We want to find the thickness of a hydrogen-capped film with (110) faces at which SiGe (zinc blende) has an electron affinity of 3.457 eV, to within 0.030 eV, using r2SCAN in VASP 6.6.1. Runs are only possible at the following settings: 3.9, 7.8, 11.7 and 15.7 Å.

The first run, at 7.8 Å, gives 3.220 eV. This is too low, and a single run does not tell us which way to go, so a second run is made at 11.7 Å. It gives 3.374 eV.

Since the last run approached the target without reaching it, we move on to 15.7 Å and obtain 3.446 eV. With that, the result sits within the tolerance of the target, and the search closes after three runs.